We want to know at which strain along [0001] under uniaxial stress the volume per atom of CdPbTeSe (R3m) comes to 28.159 Å³, allowing a deviation of 0.010 Å³. Calculations with revTPSS in VASP give the answer. You may choose only among -1.6, -0.8, 0, +0.8 and +1.6 %, since no other settings can be run.

We start at 0 %. This gives 28.191 Å³. To correct a value that is too high, we use the fact that stretching a crystal usually gives it more volume. This leads to -0.8 %, and the run gives 28.131 Å³. No available setting meets the tolerance. The neighbouring settings -0.8 % and 0 % give results on either side of 28.159 Å³, and of these -0.8 % comes closest with 28.131 Å³. Interpolating linearly between them, the target would be reached at about -0.43 %.